The static permittivity of crystals that contain iodine and the search for a prescribed value

The following question is considered: which of 12 crystals that contain iodine has a static permittivity of 11.09, within 0.50? The static permittivity is obtained with PBEsol in VASP 6.6.1, one candidate after another. The table below lists the minimum direct gap of the candidates, as obtained in earlier calculations.

<table>
<tr><th>candidate</th><th>structure</th><th>minimum direct gap (eV)</th></tr>
<tr><td>Ca2AsI</td><td>R-3m</td><td>1.7</td></tr>
<tr><td>Cd2P3I</td><td>C2/c</td><td>1.5</td></tr>
<tr><td>KIO3</td><td>R3m</td><td>2.1</td></tr>
<tr><td>CsRbI2</td><td>P4/mmm</td><td>3.5</td></tr>
<tr><td>CaLi4Se2I2</td><td>P4/mmm</td><td>2.3</td></tr>
<tr><td>Ba2NaIO6</td><td>Fm-3m</td><td>2.5</td></tr>
<tr><td>KI</td><td>rock salt</td><td>3.9</td></tr>
<tr><td>Tl3IBr2</td><td>P-6m2</td><td>1.6</td></tr>
<tr><td>Rb3I2Br</td><td>P4/mmm</td><td>3.5</td></tr>
<tr><td>Ca2AsI</td><td>P3m1</td><td>2.1</td></tr>
<tr><td>Cs2IBrO6</td><td>Cm</td><td>3.1</td></tr>
<tr><td>NaIO3</td><td>P2_13</td><td>3.8</td></tr>
</table>

Among crystals that contain iodine, earlier results indicate that the static permittivity is mostly lower where the minimum direct gap is larger. The candidates are selected with this in mind.

The calculation is first performed for Cd2P3I, yielding a static permittivity of 18.71.

To lower the result, a crystal with a larger minimum direct gap is required, and CsRbI2, with 3.5 eV, is selected. It gives 8.55.

If the last two results are joined by a straight line, the target corresponds to a minimum direct gap of about 3.0 eV. Among the remaining crystals, Cs2IBrO6, at 3.1 eV, lies nearest. It yields 6.68.

The calculation for Cs2IBrO6 leads away from the target, contrary to the rule of thumb. Other factors besides the minimum direct gap must be involved, and the search is resumed. Since the value falls short of the target, a candidate with a smaller minimum direct gap is chosen, namely KIO3 (2.1 eV). The calculation yields 10.71.

The result lies within the tolerance of the target, so this is the crystal that was looked for, and the search is concluded after four runs.